We look among 8 crystals that contain carbon for one with a Debye temperature of 401.3 K, within 10.0 K. Each candidate is calculated separately with SevenNet-0 in SevenNet.

Before starting, it helps to collect what earlier calculations tell us about the volume per atom of each candidate:

\begin{tabular}{lrr}
\hline
candidate & structure & volume per atom (Å³) \\
\hline
Zr4TiC2N3 & I4/mmm & 12.1 \\
HgSnCO & R3m & 17.0 \\
Nb8CN7 & P-3m1 & 11.0 \\
Hf6AlC7 & R-3m & 12.2 \\
Ti4CN3 & C2/m & 9.7 \\
Hf3AlC & Pm-3m & 18.1 \\
HfMoCN & I-4m2 & 11.3 \\
HfC & rock salt & 12.6 \\
\hline
\end{tabular}

Earlier results for crystals that contain carbon show that those with a larger volume per atom mostly have a lower Debye temperature. We use this to decide which candidate to try next.

The first candidate is Hf3AlC, and its Debye temperature comes out as 263.8 K.

The result is below target, so HfC, with a smaller volume per atom of 12.6 Å³, is next. It gives 494.1 K.

The value exceeds the target. Next is HgSnCO, with a larger volume per atom, namely 17.0 Å³. The calculation gives 281.6 K.

After three runs, we can close the search without a hit. The results and the guiding rule place the wanted volume per atom between 12.6 Å³ and 17.0 Å³, and no remaining candidate lies there. The nearest value we found belongs to HfC, with 494.1 K.